For InN (wurtzite), the pressure was sought at which the maximum zone-centre phonon frequency without LO shift equalled 588 cm⁻¹ to within 1 cm⁻¹. The runs used PBEsol in GPAW. The workflow allowed runs at 0, 1.5, 3 and 4.5 GPa and at no other settings.

The first run, at 0 GPa, gave 565 cm⁻¹. The first run sat at one end of the range of settings and fell short of the target. With settings left on one side only, 1.5 GPa was chosen next. It gave 574 cm⁻¹. Following a straight line through the last two points, the target was expected at about 3.8 GPa. The next run, at 4.5 GPa, gave 589 cm⁻¹. With the result within the tolerance around the target of 588 cm⁻¹, the search was complete after three runs.